Which of 12 crystals that contain zirconium had a longitudinal speed of sound of 5.239 km/s, within 0.100 km/s? To find out, we calculated the longitudinal speed of sound of one candidate at a time, using r2SCAN in the unnamed code. Before starting, we collected the known mean atomic mass of each candidate in a table.

| candidate | structure | mean atomic mass (u) |
|---|---|---|
| Zr2HfC | P6_3/mmc | 93 |
| ZrVMo2 | P2/m | 84 |
| ZrMoN | P3m1 | 67 |
| Zr2GeSnO8 | I-42m | 42 |
| Zr2TaC2N | P-3m1 | 67 |
| Zr2HfTiN4 | I-4m2 | 58 |
| ZrHf3Si8 | Cm | 71 |
| ZrNb2MoN4 | P-6m2 | 54 |
| ZrTiC2 | I4_1/amd | 41 |
| ZrAl2O5 | Cmcm | 28 |
| ZrTiC2 | P-3m1 | 41 |
| Zr5Sn3 | P6_3/mcm | 102 |

Among crystals that contain zirconium, a higher mean atomic mass had mostly gone together with a lower longitudinal speed of sound in earlier results. This pattern helped us decide which candidate to try. The search started with Zr2TaC2N. The calculation gave 7.554 km/s. This was too high, so next we chose a crystal with a higher mean atomic mass: Zr5Sn3, whose mean atomic mass is 102 u. It gave 5.075 km/s. We drew a straight line through the last two results. It reached the target at a mean atomic mass of about 100 u, so we took Zr2HfC, the closest remaining candidate at 93 u. It gave 5.298 km/s. This was the crystal we had been looking for, so the search stopped here.